This section describes a search for the share of N replaced by P that brings the density of BN (wurtzite) to 3.320 g/cm³, with a tolerance of 0.030 g/cm³. All runs use SevenNet-l3i5 in SevenNet. No setting other than 0, 50, 75 and 100 % can be used in a run.

The first run is made at 75 % and gives 3.030 g/cm³.

As the value falls short of the target and the direction of change is not yet known, a further run at 50 % is carried out. It yields 3.304 g/cm³. The target is thereby met within the tolerance, so no further runs are made.